At what pressure does the electronic permittivity of WTeS (R3m) reach 15.71 within 0.07? Runs with PBE+D3(BJ) in VASP 6.6.1 settle this. Calculations are available only at 0, 1, 2 and 4 GPa, so the answer must be chosen from these settings.

The first run, at 0 GPa, gives 14.97.

The value from the first run, made at a limiting setting, falls below the target. The search therefore continues on the only side left, where 1 GPa gives 15.38.

From a linear estimate based on the last two runs, the target should lie near 1.8 GPa. The run at 2 GPa, the nearest available setting, gives 15.73.

The result is within the tolerance, which ends the search after three runs.